Among 15 crystals that contain zinc, we seek one whose formation energy equals -0.5580 eV/atom within 0.0600 eV/atom, evaluating the candidates one after another with r2SCAN in the unnamed code.

The table below gives the known mean atomic mass of each candidate.

```
candidate              mean atomic mass (u)
Zn4GaInO7 (P6_3/mmc)                   42.9
ZnAlIr4B4 (C2/m)                       90.4
ZnCd2Hg2S5 (Cm)                        85.2
Zn4CdSe2S3 (R3m)                       62.8
Li4Zn4As3P (P-43m)                     45.4
ZnAg2SnS4 (I-4)                        66.0
Zn2CdHg2Te5 (Imm2)                    128.2
ZnS2O5 (Pbcn)                          26.2
ZnCdO2 (P-4m2)                         52.4
Li4Zn4AsP3 (P-43m)                     38.1
ZnIn2SnO6 (R3)                         51.0
HfZn3AlGa2 (P1)                        77.3
Zn5Te2Se2S (R3m)                       77.2
HfZnBi (Pmmn)                         151.0
ZnNiSb (half-Heusler)                  81.9
```

Earlier results for crystals that contain zinc show that those with a higher mean atomic mass mostly have a higher formation energy, and this guided the choice of candidates.

For the first candidate, ZnS2O5, the calculation gives -1.2352 eV/atom. With the result too low, the search moves to ZnAg2SnS4, whose mean atomic mass of 66.0 u is higher, and obtains -0.5180 eV/atom. The search thus ends with this crystal as the one that was sought.